This report covers a search among 13 crystals with the half-Heusler structure for a density of 8.43 g/cm³ within 0.30 g/cm³. Each candidate is calculated separately with AM05 in VASP. Values of mean atomic mass, available for all candidates, are given in the following table.

<table>
<tr><th>candidate</th><th>mean atomic mass (u)</th></tr>
<tr><td>HfPdGe</td><td>119.2</td></tr>
<tr><td>MgZnSi</td><td>39.3</td></tr>
<tr><td>MgCuSb</td><td>69.9</td></tr>
<tr><td>NaLiSe</td><td>36.3</td></tr>
<tr><td>HfNiSi</td><td>88.4</td></tr>
<tr><td>MgAuSb</td><td>114.3</td></tr>
<tr><td>TaNiSi</td><td>89.2</td></tr>
<tr><td>FeNiSb</td><td>78.8</td></tr>
<tr><td>YPtSb</td><td>135.2</td></tr>
<tr><td>LiMgSn</td><td>50.0</td></tr>
<tr><td>MgAgSb</td><td>84.6</td></tr>
<tr><td>NiMoSi</td><td>60.9</td></tr>
<tr><td>TiPdGe</td><td>75.6</td></tr>
</table>

Among crystals with the half-Heusler structure, a higher mean atomic mass has mostly gone with a higher density in earlier results, and the search uses this to choose the next candidate.

The first candidate is LiMgSn. Its density comes out as 3.83 g/cm³. Too low. Moving to a higher mean atomic mass, MgAuSb (114.3 u) is calculated and yields 8.49 g/cm³. The search ends here with this crystal. Total: two runs.